To find out at which number of layers the band gap of SnSeS (P3m1) equals 0.795 eV to within 0.020 eV, a series of LDA calculations was run in PySCF 2.15.1. These calculations start from crystal structures which had been relaxed with PBE+D3(BJ) beforehand. Only the settings 1, 2, 3 and 5 layers were available for the runs.

The first run, at 2 layers, gives 0.696 eV.

As the value so far is too low and one run gives no direction, a second calculation at 1 layer was carried out, with the result 0.806 eV.

Since this result lies within the tolerance, the search was complete after two runs.